The question addressed is at which thickness of a film with (10-10) faces the minimum direct gap of CdTe (wurtzite) comes to 2.136 eV, within 0.030 eV. It is answered with HSE06 calculations in the unnamed plane-wave code. The crystal structures had been relaxed beforehand with PBE. No settings other than 4, 8.1, 12.1 and 16.2 Å can be used for runs.

The first run, at 12.1 Å, gives 1.968 eV. The value lies below the target. To establish the direction, a further run is made at 16.2 Å, which gives 1.852 eV. The change moved away from the target. The next run is therefore made on the other side, at 8.1 Å, giving 2.134 eV. The result is close enough to 2.136 eV, so the search is ended. In total, three runs were made.